Which of 9 crystals of space group Pmmn has a minimum direct gap of 3.2 eV, within 0.2 eV? To find out, I calculated the minimum direct gap for one candidate at a time. I used PBE in GPAW 26.7.0.

The following table gives the mean atomic mass of each candidate, which is already known.

```
candidate  mean atomic mass (u)
MgZnO2                       30
ZrHfSe4                      98
ZrHfO4                       56
CaTi2O5                      27
CaCdF4                       38
ZrHfS4                       66
ScAlN2                       25
Pb2SeS                      131
ScBO3                        21
```

Among crystals of space group Pmmn, a higher mean atomic mass mostly goes with a smaller minimum direct gap. This is known from earlier results. It helps us choose the next candidate.

For the first run, I chose MgZnO2. Its calculated minimum direct gap is 2.1 eV. The result falls short of the target. The next crystal needs a lower mean atomic mass. ScAlN2 fits this with 25 u. Its result is 0.9 eV. The result for ScAlN2 is further from the target than before. The rule of thumb predicted the opposite. So the mean atomic mass does not explain everything. The search continues from here. Since the value is too low, the search moves to a lower mean atomic mass. The next candidate is ScBO3, with 21 u. It gives 3.3 eV. The target of 3.2 eV is met within the tolerance. The search over crystals took three runs.